At what biaxial strain in the (001) plane does the volume per atom of Rb2SnBr6 (Fm-3m) come to 35.13 Å³, to within 0.04 Å³? I looked for it with r2SCAN, run in GPAW. Any run would have to use one of 0, +0.75, +1.5 and +2.25 %.

I started at +2.25 %. That gives 35.21 Å³. The current value is too high. The relevant fact here is that stretching a crystal usually gives it more volume. Following it, the next setting is +1.5 %. That run gives 34.99 Å³. The target of 35.13 Å³ lies between the results for +1.5 % and +2.25 %. These two are neighbouring settings. Neither result is within the tolerance. The closer one is +2.25 %, with 35.21 Å³. A straight line between the two results would reach the target at about +1.98 %.